# Screening sheets that contain bismuth for electron affinity

Among 15 sheets that contain bismuth, one with an electron affinity of 4.32 eV within 0.02 eV is sought. Candidates are calculated one after another using PBE+D3(BJ) in GPAW. Values of mean nearest-neighbour distance for the candidates, obtained in earlier calculations, are collected in the table below.

```
candidate                        form  mean nearest-neighbour distance (Å)
BiSbBr6                  single layer                                2.839
LiBiCl4                  single layer                                2.635
BiSb7Te12                    2 layers                                3.017
Bi2Te2S           parallel, Te over S                                3.006
Bi4BrCl3O4                   2 layers                                2.578
SnBiSbTe4                single layer                                3.061
Bi2Te3        turned 180°, Te over Te                                3.089
BiIO                         2 layers                                2.691
Bi4Te3Se3                single layer                                2.955
MnBi2Te4                 single layer                                2.962
BiSb3Te4Se2              single layer                                2.975
BiSbTe2S                     2 layers                                2.925
Bi2Sb2Te3Se3                 2 layers                                2.934
Bi5SbTe9                     2 layers                                3.063
Bi3SbTe3Se3              single layer                                2.912
```

For sheets that contain bismuth, previous results show a smaller electron affinity in most cases where the mean nearest-neighbour distance is larger. This relation directs the search.

1. The initial calculation, for Bi3SbTe3Se3, yields 4.72 eV.
2. This is too high, so a crystal with a larger mean nearest-neighbour distance is taken next: Bi2Te3, whose mean nearest-neighbour distance is 3.089 Å. It gives 4.31 eV.

With its result inside the tolerance, this crystal is the one sought, and no further candidates are examined.